Locating a crystal with a set work function among films that contain germanium

Sought: one of 10 films that contain germanium with a work function of 4.12 eV, within 0.03 eV. Candidates are calculated one at a time with r2SCAN in VASP 6.6.1. Earlier calculations give the mean nearest-neighbour distance for each candidate, as follows.

```
candidate	crystal structure	film	mean nearest-neighbour distance (Å)
CoNiSiGe(010)	Pmc2_1	11.6 Å	2.263
TiPtGe2(010)	Pmc2_1	19.3 Å	2.535
Co2SiGe(001)	P2_1	13.5 Å	2.290
Pd2SiGe(010)	Pmc2_1	12.3 Å	2.441
SrPd2Ge2(100)	I4/mmm	6.6 Å	2.624
SrPtGe3(100)	I4mm	4.5 Å	2.657
NiRu2Si2Ge(110)	P4/mmm	4.2 Å	2.429
VGe2Sb(11-20)	R3m	5.5 Å	2.513
CoNiSi3Ge(11-20)	R3m	7.6 Å	2.319
NiPdSiGe(100)	Pmn2_1	5.0 Å	2.318
```

For films that contain germanium, earlier results link a larger mean nearest-neighbour distance to a smaller work function in most cases. The choice follows this rule.

Starting with SrPd2Ge2(100) gives a work function of 3.65 eV. The value falls short of the target, so the next candidate has a smaller mean nearest-neighbour distance. NiRu2Si2Ge(110), at 2.429 Å, gives 4.87 eV. Drawing a straight line through the two most recent results points to a mean nearest-neighbour distance of roughly 2.549 Å. Among the candidates left, TiPtGe2(010) lies closest, at 2.535 Å, and its calculation returned 4.84 eV. No crystal met the search. The wanted mean nearest-neighbour distance, inferred from the results and the rule guiding the search, lies between 2.535 Å and 2.624 Å. No remaining candidate has a value in that range. The result nearest to it was SrPd2Ge2(100)'s, 3.65 eV.